We search 12 crystals of space group I4/mmm that contain silicon for a volume per atom of 12.9 Å³, with a tolerance of 0.3 Å³. Candidates are calculated one by one using LAK in VASP.

Each candidate's mean atomic mass is already available. The table lists it.

| candidate | mean atomic mass (u) |
|---|---|
| ZrFe2Si2 | 51.8 |
| Ni2Mo3Si10 | 45.7 |
| LuRu2Si2 | 86.7 |
| YPd2Si2 | 71.6 |
| SrAg2Si2 | 71.9 |
| Co3Ni2Si10 | 38.3 |
| SrAu2Si2 | 107.5 |
| WSi2 | 80.0 |
| Ni2Ir3Si10 | 65.0 |
| CaPd2Si2 | 61.8 |
| TaSi2 | 79.0 |
| MoSi2 | 50.7 |

Among crystals of space group I4/mmm that contain silicon, a higher mean atomic mass has mostly gone with a larger volume per atom in earlier results. The search uses this to choose candidates.

The search begins with CaPd2Si2, which gives 17.9 Å³. We need a lower value and therefore a lower mean atomic mass. The next candidate, Co3Ni2Si10 (38.3 u), yields 12.8 Å³. The result matches the target of 12.9 Å³, so this is the crystal sought. The search ends after two runs.